### Tuning the volume per atom of TiTaAl6 (Cmmm) by biaxial strain in the (001) plane

The question is which biaxial strain in the (001) plane brings the volume per atom of TiTaAl6 (Cmmm) to 15.069 Å³, within 0.040 Å³. It is answered by PBEsol calculations carried out with VASP 6.6.1. Runs are available at -3, -2, -1 and 0 % and at no intermediate or further settings.

Starting at 0 %, the calculated value is 15.593 Å³. It is known that stretching a crystal usually gives it more volume. With the current value too high, this points to -1 % as the next setting. The run gave 15.321 Å³. A linear estimate based on the last two runs gives -1.9 %. This is rounded to the nearest available setting, -2 %, which gives 15.054 Å³. This meets the target within the tolerance. The search stops here, with three runs made in total.